## Finding a crystal with a set elastic constant C13 among crystals that contain lead

There are 11 candidates, all crystals that contain lead. The goal is an elastic constant C13 of 76.0 GPa, with a tolerance of 2.0 GPa. Calculations use PBEsol in the unnamed code, one crystal at a time. The formation energy of every candidate is known from earlier calculations. It is listed below.

```
candidate    structure  formation energy (eV/atom)
LiPbN         P4_2/mmc                      0.1872
TiZn2PbO6           R3                     -1.7456
ZrTiSnPbO6         R3m                     -2.4331
AgPbAs        P4_2/mmc                      0.2240
SnPb3Te2Se2        R3m                     -0.4285
Li4Ag2PbBi         R3m                     -0.3380
BaSrHfPbO6    P4_2/mmc                     -2.5568
Pb3SeS2          P-3m1                     -0.5529
SnPb6S7           R-3m                     -0.5494
LaScPb          I4/mmm                     -0.5213
Pb5Br8Cl2         P4/n                     -1.0754
```

Earlier results for crystals that contain lead show a trend. Those with a higher formation energy mostly have a lower elastic constant C13. This guides the choice. The search starts with Pb3SeS2. The result is 44.9 GPa. This undershoots. The search turns to Pb5Br8Cl2, whose formation energy is lower at -1.0754 eV/atom. The result is 22.8 GPa. Pb5Br8Cl2 breaks the rule of thumb. Its result lies further from the target. So the formation energy is not all that counts. We are below the target, so we go to BaSrHfPbO6, whose formation energy of -2.5568 eV/atom is lower. This gives 74.7 GPa. This crystal meets the target of 76.0 GPa. The search stops.